I tried to determine the pressure at which Cd (hcp) reaches a minimum optical phonon frequency of 54.15 cm⁻¹, allowing a deviation of 0.80 cm⁻¹. All runs were done with PBEsol in VASP. Only 0, 2, 4 and 6 GPa could be used as settings in my runs.

I started at 0 GPa and got 37.70 cm⁻¹. I began with the extreme setting, but the value it gave was too low. All remaining settings lay on one side of it. With 4 GPa I obtained 48.50 cm⁻¹. The straight line through the two most recent points meets the target at about 6.1 GPa, so I chose 6 GPa as the nearest possible setting. This gave 54.04 cm⁻¹. The result is within the tolerance, which ended the search after three runs.